For PbSe (rock salt), the task is to find the share of Se replaced by Te at which the lattice parameter a comes to 6.290 Å, give or take 0.020 Å. The runs were done with CHGNet 0.3.0 in the chgnet package. Keep in mind that we can only run the calculations at 0, 25, 50, 75 and 100 %, so the answer has to be one of those settings.

At 50 %, the starting point, the result is 6.405 Å. That lies above the target, and from one run there is no way to know the right direction. So I checked 0 %, and it gives 6.218 Å. If the value changed linearly, the target would be reached near 19 %. So the next run is at 25 %, the nearest setting available, giving 6.301 Å. This is close enough to the target of 6.290 Å, and the search ends after three runs.